We run VASP with PBEsol on Li4NF (I4_1/a) and change the biaxial strain in the (001) plane until the band gap lands on 2.31 eV, within 0.02 eV. Here the calculations cover -2.4, -1.2, 0, +1.2 and +2.4 % and no other settings.

At 0 %, our first calculation gives 2.22 eV. We're below the target, but with a single run we can't tell which direction helps. So we run at +1.2 % and get 2.14 eV. Fitting a straight line to the last two results, we land at roughly −1.3 %. The closest setting is −1.2 %, and there we get 2.31 eV. This one lands close enough to 2.31 eV, inside the tolerance, and the search ends.